**Searching crystals that contain zirconium for a wanted density**

Goal: find a crystal among 16 crystals that contain zirconium with a density of 6.20 g/cm³ ± 0.10 g/cm³. Each candidate gets its own PBEsol run in SIESTA. The mean atomic mass is already known for each candidate:

| candidate | structure | mean atomic mass (u) |
|---|---|---|
| ZrCu | P4/nmm | 77.39 |
| ZrCo2Si6 | P-3m1 | 41.96 |
| ZrNi | CsCl type | 74.96 |
| ZrSnPb2O6 | Cm | 72.03 |
| Zr6Ga2Co | P-62m | 82.86 |
| ZrTe | Pnma | 109.41 |
| Sr3ZrHf2O9 | P4/mmm | 57.00 |
| Ba2ZrTiO6 | Fm-3m | 50.97 |
| ZrC | rock salt | 51.62 |
| Zr2HfNiSi4 | Pm | 66.50 |
| ZrSiO4 | I4_1/amd | 30.55 |
| Zr2Pb2N3F3 | Pmmm | 69.59 |
| ZrNbSi2 | Pmc2_1 | 60.08 |
| ZrMnO3 | R3c | 38.83 |
| ZrHf2TiN4 | C2/m | 69.01 |
| Zr2HfWCl12 | R-3m | 60.64 |

The choice leans on earlier results for crystals that contain zirconium, where a higher mean atomic mass has mostly meant a higher density. I started with ZrHf2TiN4, which gives a density of 10.33 g/cm³. The result is above the target, so the next candidate should have a lower mean atomic mass. ZrSiO4 has 30.55 u and comes out at 4.64 g/cm³. A straight line through the last two results puts the target at a mean atomic mass of about 41.09 u. Among the remaining candidates, ZrCo2Si6 comes nearest, at 41.96 u. It gives 4.82 g/cm³. The result is below the target, so the next candidate should have a higher mean atomic mass. Sr3ZrHf2O9 has 57.00 u and comes out at 6.82 g/cm³. The last two results, joined by a straight line, point to a mean atomic mass of about 52.34 u. Among the candidates left, ZrC is nearest, with 51.62 u, and gives 6.71 g/cm³. Too high. Going to a lower mean atomic mass, I picked Ba2ZrTiO6 (50.97 u), which gives 6.24 g/cm³. That matches the target of 6.20 g/cm³, and the search is done after six runs.